The question is which of 11 crystals of space group P4_2/mmc has a maximum zone-centre phonon frequency without LO shift of 408 cm⁻¹ within 10 cm⁻¹. To answer it, we calculate the maximum zone-centre phonon frequency without LO shift with MACE-MPA-0 in MACE 0.3.16, taking the candidates one by one.

From earlier calculations we already know the volume per atom of each candidate, as listed in the following table.

```
candidate,volume per atom (Å³)
NbNiSi,15.343
PtTe,27.230
CuS,18.026
TaW3,16.777
TiH,9.952
NaO,17.219
PtS,19.085
MnPtGe,18.104
CuSe,21.178
CuO,11.189
AgO,14.934
```

Our choice is guided by earlier results for crystals of space group P4_2/mmc, in which a larger volume per atom mostly went along with a lower maximum zone-centre phonon frequency without LO shift.

Our first choice is NbNiSi, for which we obtain 245 cm⁻¹.

To raise the result, a candidate with a smaller volume per atom is selected: AgO (14.934 Å³), giving 413 cm⁻¹.

With this result inside the tolerance, we have found the crystal we were looking for.